Goal: find the strain along [0001] under uniaxial stress that brings the mean nearest-neighbour distance of Ca2HN (P-3m1) to 2.437 Å, give or take 0.001 Å. Method: PBEsol, code: Quantum ESPRESSO. Calculations can be done at -3, -2, -1 and 0 %, and at no other setting.

The first run, at 0 %, gives 2.442 Å. The current result is too high. It helps to recall that stretching a crystal usually moves its atoms apart. Following that, we moved to −2 %, with a result of 2.431 Å. Fitting a straight line to the last two runs gives an estimate of about −0.9 %. We take −1 %, as close as we can get, and obtain 2.437 Å. This is close enough to the target of 2.437 Å, and the search stops after three runs.